Here the task is to find which biaxial strain in the (001) plane gives BaNi2As2 (I4/mmm) a volume per atom of 20.544 Å³, within 0.020 Å³, and MACE-MPA-0 calculations in MACE do the work. Now, runs can be done at 0, +0.75, +1.5 and +2.25 %, but not at any other setting.

The first run is at +1.5 %, and it comes out at 20.434 Å³.

The value so far is too low, and since stretching a crystal usually gives it more volume, the next setting to try is +2.25 %, which gives 20.553 Å³.

So we have hit the target of 20.544 Å³ within the tolerance, and it took two runs in total.

For exactly 20.544 Å³, interpolation between the runs gives about +2.193 %.